Finding the pressure that gives ZnSnO2 (P4mm) the wanted lattice parameter a

At what pressure does ZnSnO2 (P4mm) reach a lattice parameter a of 3.804 Å, within 0.003 Å? To find out, I run calculations with r2SCAN+rVV10 in the unnamed plane-wave code. For reference, the settings that can be run are 0, 1.5, 3, 4.5 and 6 GPa. Values in between cannot be computed directly.

The first run, at 0 GPa, gives 3.820 Å. The value so far is too high. Since pressure usually shortens the lattice parameters, the next run moves to 1.5 GPa, which gives 3.803 Å. The result is within the tolerance, so no further runs are needed. The search took two runs in total.